The target is a volume per atom of 28.9 Å³ (within 0.1 Å³) for Ge2BiSb3Te8 (Cm). Calculations with MACE-MPA-0 in MACE 0.3.16 locate the required pressure. We considered exclusively the values 0, 1, 2, 3 and 4 GPa.

A first calculation at 0 GPa returns 30.9 Å³.

Physical reasoning sets the next step: pressure lowers the volume per atom. As the value is too high, the search continues at 2 GPa and obtains 29.5 Å³.

Next comes 3 GPa, the setting closest to the linear estimate of about 2.9 GPa. It gives 28.9 Å³.

The result agrees with the target of 28.9 Å³ within the tolerance, and the search is complete.